I looked for the share of Ti replaced by V at which the distance to the site's neighbours of Ti2N (rutile) comes to 1.985 Å, within 0.004 Å, using PBEsol in the unnamed plane-wave code. The setup allows runs at 0, 6.25, 12.5 and 25 % and at no other settings.

Run one, at 0 %: 2.058 Å. With the first run at the limit of the range giving a value that was too high, every remaining setting lies on one side of it. Next in line was 12.5 %, which gave 2.000 Å.

Since the last step helped but not enough, the next setting is 25 %, which gives 1.985 Å. This meets the target of 1.985 Å within the tolerance, and the search stops after three runs.